This search looked for the share of Ti replaced by Zr that brought the volume per atom of TiO2 (I4_1/amd) to 12.8 Å³, with a tolerance of 0.1 Å³, using PBEsol in Quantum ESPRESSO 7.5. The workflow allowed runs at 0, 25, 50, 75 and 100 % and at no other settings.

A first calculation was made at 25 %. The result was 12.0 Å³. The value was below the target. Since one run gave no direction, a second run followed at 50 %, giving 12.8 Å³. The result lay close enough to the target of 12.8 Å³, so the search stopped here.